For W5MoN6 (Pmm2), we look for the shear strain between [010] and [001] at which the mean nearest-neighbour distance comes to 2.1651 Å within 0.0010 Å. All runs use PBE and are done in VASP. Runs can be done at 0, +0.75, +1.5 and +2.25 %, but not at any setting in between or beyond.

At 0 %, the first result is 2.1711 Å.

The value from the first run, taken at one end of the settings, is too high. Settings on one side are all that is left to try. Next comes +1.5 %, giving 2.1651 Å. This lies within the tolerance, and we stop here after two runs.